The ionisation energy of films that contain selenium and a search for a target value

The question is which of 12 films that contain selenium has an ionisation energy of 5.3 eV, within 0.1 eV. The ionisation energy is calculated for one candidate at a time, with PBE in GPAW.

Earlier calculations give the band gap of each candidate. The table lists them.

```
candidate	crystal structure	film	band gap (eV)
CdSe(110)	zinc blende	10.9 Å	1.2
LiInSe2(010)	Pna2_1	8.6 Å	1.8
MgSe(110)	zinc blende	4.2 Å	3.1
CsRbLu2Se4(010)	C2/m	6.3 Å	1.5
HgSe(110)	zinc blende	15.5 Å	0.2
InAgSe2(110)	I-42d	10.9 Å	0.9
Zn2CdSe2S(010)	Cm	4.1 Å	2.3
Mg2Cd3Te4Se(010)	Cm	4.6 Å	2.3
Hf2SeO3(100)	–	10 Å, Se at the surface	0.3
Hf5Se2O8(001)	–	13 Å, Se at the surface	2.2
PtSnSe4(110)	Imma	10.9 Å	0.4
Hg2SeS(11-20)	P3m1	8.7 Å	0.9
```

For films that contain selenium, earlier results link band gap and ionisation energy. When the band gap is larger, the ionisation energy is mostly higher as well. This guides the search. PtSnSe4(110) is the first candidate. It gives an ionisation energy of 5.5 eV. Since the result is too high, the next candidate has a smaller band gap. It is HgSe(110), whose band gap is 0.2 eV. The calculation gives 5.3 eV. The result lies within the tolerance. So this is the crystal sought.